The task is to tune the biaxial strain in the (001) plane for CdCO (I2_12_12_1) until its density is 4.329 g/cm³, give or take 0.009 g/cm³. Each run is a PBE calculation in SIESTA. The setting is limited to a fixed set. It can take 0, +1, +2 and +3 %, and nothing in between.

We start at 0 %. The result is 4.355 g/cm³. So far the value is too high. Physics helps here: stretching a crystal usually lowers its density. The next run therefore uses +2 % and gives 4.263 g/cm³. The linear estimate from the last two runs is about +0.6 %. We take +1 %, the closest available setting. The result is 4.309 g/cm³. We stop here with no setting found. The results for 0 % and +1 % lie on either side of 4.329 g/cm³, and no setting lies between them. Both miss the tolerance. The closest result is 4.309 g/cm³, from +1 %. The target would be reached at about +0.6 % on a straight line.

The table lists all runs described above, in the order they were made.

```
strain (%),density (g/cm³)
0,4.355
2,4.263
1,4.309
```